The task is to find the biaxial strain in the (001) plane that brings the minimum direct gap of InSe (C2/m) to 1.061 eV within 0.007 eV. To this end, calculations were performed with rev-vdW-DF2 in VASP. Structural relaxation had been carried out in advance with PBE+D3(BJ), and the resulting geometries were used as given. Runs are possible at -1.5, -1, -0.5 and 0 % and at no other settings.

The initial run was made at 0 % and produced 0.958 eV. The starting setting was the most extreme one available. Its value fell short of the target. Settings on the far side do not exist, so the search moved the other way. With -1 %, the value is 1.057 eV. This value agrees with the target of 1.061 eV within the tolerance, and the search ends here.